Goal: a density of 4.968 g/cm³ for SiGe3 (P-4m2), within 0.010 g/cm³, by choice of biaxial strain in the (100) plane. The runs are done with LDA in CP2K. The choice of settings is limited to -3, -2, -1 and 0 %.

At 0 %, the first calculation yields 4.820 g/cm³. So far the result is too low. We know that stretching a crystal usually lowers its density. This points to -1 % as the next setting, which gives 4.895 g/cm³. Fitting a straight line to the last two results puts the target near -2.0 %. The run at -2 %, the nearest setting, gives 4.969 g/cm³. This falls within the tolerance. The search is complete after three runs.

The table below lists all runs described above, in the order in which they were made.

```
strain (%)  density (g/cm³)
0                     4.820
-1                    4.895
-2                    4.969
```